### Screening crystals of space group Cmcm for a target transverse speed of sound

This search looks for a crystal with a transverse speed of sound of 2.232 km/s, within 0.060 km/s, among 11 crystals of space group Cmcm. The transverse speed of sound is calculated with PET-OMat-S in UPET 0.3.1, one candidate at a time.

The mean atomic mass of every candidate is already known and is listed below.

| candidate | mean atomic mass (u) |
|---|---|
| NiHS2 | 31 |
| K4Bi3 | 112 |
| Pt3Si2 | 128 |
| Nb3GeN | 73 |
| CoHSe2 | 54 |
| K4As3 | 54 |
| Zr3Te2Se | 101 |
| ScRe2SiC | 91 |
| NaMgVO4 | 23 |
| TiHS2 | 28 |
| K4Sb3 | 75 |

Among crystals of space group Cmcm, a higher mean atomic mass mostly goes with a lower transverse speed of sound. The search uses this to choose the next candidate.

The search starts with ScRe2SiC. The result is 2.406 km/s. The target is lower than this result. The next choice is Zr3Te2Se, whose mean atomic mass is higher, at 101 u. It gives 2.711 km/s. Zr3Te2Se breaks the expected tendency. Its result is further from the target than before. The mean atomic mass is therefore not the only factor. Since the value is too high, the next crystal needs a higher mean atomic mass. Pt3Si2 has a mean atomic mass of 128 u. Its calculated value is 2.254 km/s. The calculation for Pt3Si2 yields 2.254 km/s, which satisfies the target. No further candidates are needed. The search used three runs.